The question is which of 11 crystals of space group P-43m has an isotopically pure lattice thermal conductivity at 300 K of 258.9 W/(m K), within 10.0 W/(m K). We calculate the isotopically pure lattice thermal conductivity at 300 K one candidate at a time, with PBEsol in GPAW. The table below gives the Debye temperature of the candidates, as found in earlier calculations.

```
candidate  elastic Debye temperature (K)
SiC7                              1720.7
Si5Ge3                             480.8
AlB3P4                             830.7
AlGa3Sb4                           262.2
NaLi7Se4                           346.9
Al3BP4                             607.5
Ga3AlAs4                           339.5
Si3C5                             1276.5
Na7LiSe4                           266.8
Al3InAs4                           331.2
GaAl3As4                           364.7
```

Among crystals of space group P-43m, a higher Debye temperature has mostly gone with a higher isotopically pure lattice thermal conductivity at 300 K in earlier results. We use this to decide which candidate to try. We start with Si5Ge3, which gives 83.6 W/(m K). The value falls short, so we go to Si3C5, whose Debye temperature of 1276.5 K is higher. We obtain 258.1 W/(m K). With this crystal the target of 258.9 W/(m K) is met, and the search ends after two runs.